We look for a crystal with an energy above the bulk of 0.43 J/m², give or take 0.01 J/m², among 10 sheets that contain chlorine. The energy above the bulk is computed for one candidate after another, with PBE+D3(BJ) in GPAW. Earlier calculations give the layer spacing of each candidate, listed below.

| candidate | layer spacing (Å) |
|---|---|
| CdCl2 | 5.902 |
| CdHgCl4 | 5.893 |
| CuBrCl | 5.712 |
| Ti2AsPCl2 | 5.904 |
| CaMgCl4 | 5.840 |
| BiClO | 7.449 |
| MgZnAsCl | 6.717 |
| ZrPCl | 5.970 |
| MgCdBr2Cl2 | 6.160 |
| Bi4AsTe4Cl | 9.863 |

For sheets that contain chlorine, earlier calculations suggest that the layer spacing and the energy above the bulk tend to rise together: a larger layer spacing mostly means a higher energy above the bulk. That guides which candidate to try.

Our first calculation is for ZrPCl and gives 0.39 J/m². Below the target. MgCdBr2Cl2 has a larger layer spacing, 6.160 Å, and gives 0.20 J/m². The result for MgCdBr2Cl2 moved away from the target, against the rule of thumb, so the layer spacing is clearly not all that counts. We carry on with the search. Since the result is below target, Bi4AsTe4Cl is chosen for its larger layer spacing of 9.863 Å. It gives 0.46 J/m². The value lies above the target, and BiClO, whose layer spacing of 7.449 Å is smaller, is tried next. The result is 0.43 J/m². This crystal meets the requirement, which finishes the search after four runs.